The aim is to establish the biaxial strain in the (100) plane for which the mean nearest-neighbour distance of Al2Cu (I4/mcm) lies within 0.003 Å of 2.486 Å. To this end, runs at several settings were made with HSE06 in the unnamed plane-wave code. It should be understood that results can be obtained solely at -2.4, -1.2, 0, +1.2 and +2.4 %.

The initial run is made at -1.2 %. It gives 2.504 Å. At this stage the result is too high. It is known that stretching a crystal usually moves its atoms apart, and the search therefore moves to -2.4 %, where the value is 2.485 Å. This value lies within the tolerance, so no further runs are needed.